Among 10 crystals of space group Amm2, one with a formation energy of −2.6255 eV/atom to within 0.0800 eV/atom is sought. Candidates are calculated one after another, using PBE in CP2K.

The candidates and their mean nearest-neighbour distance, known from earlier calculations, are as follows.

```
candidate    mean nearest-neighbour distance (Å)
RbTaO3                                    2.0994
Ni4Pt2Si3                                 2.3387
HfPbO3                                    2.1235
Cs2AgAuO2                                 2.3815
SrSn2PbO6                                 2.1979
Y2GaSn2As                                 2.9847
ZrTi9Ge6                                  2.6099
NaLaHf2Te6                                2.8839
Si3Ge3SnC                                 2.2509
Hf3CoPd2Ge3                               2.5680
```

Among crystals of space group Amm2, a larger mean nearest-neighbour distance has in earlier results mostly gone with a higher formation energy, and the choice is made accordingly.

The first calculation, for Si3Ge3SnC, gives 0.4019 eV/atom. This is above the target, so a crystal with a smaller mean nearest-neighbour distance is taken next: HfPbO3, with a mean nearest-neighbour distance of 2.1235 Å. It gives −2.6133 eV/atom. The result agrees with the target of −2.6255 eV/atom within the tolerance, and this crystal is therefore the one that was sought.